**Selecting among crystals that contain iodine by band gap**

To find which of 10 crystals that contain iodine has a band gap of 2.46 eV within 0.20 eV, candidates are calculated singly with r2SCAN in VASP 6.6.1. The crystal structures were relaxed beforehand with LDA.

The table lists the known mean atomic mass of every candidate.

```
candidate    structure  mean atomic mass (u)
La2I3Cl3          Amm2                  95.6
K2ICl             C2/m                  60.1
Zr2HfWI12         R-3m                 129.2
La2I3Br3          Amm2                 112.3
Cu2IN            I-4m2                  67.0
Cs2Nb2I3Br3       Amm2                 107.2
BiSeI             Pnma                 138.3
Sr2FeI6          Fm-3m                 110.3
K4I2BrCl            Cm                  65.7
K2IBr             C2/m                  71.2
```

For crystals that contain iodine, earlier results link the mean atomic mass to the band gap: where the mean atomic mass is higher, the band gap is mostly smaller. The choice of candidates follows this.

For K2IBr, the first candidate, the band gap comes out as 4.82 eV. The result exceeds the target. Cs2Nb2I3Br3, whose mean atomic mass is higher at 107.2 u, follows and gives 0.88 eV. Linear estimation places the target at a mean atomic mass near 92.8 u. Among the candidates left, La2I3Cl3 lies nearest, at 95.6 u, and its result is 2.22 eV. Expected range for the mean atomic mass: 71.2 u to 95.6 u, from the results so far and the search rule. Target: 2.46 eV. No untried candidate falls inside this range. Nearest computed value: 2.22 eV, for La2I3Cl3.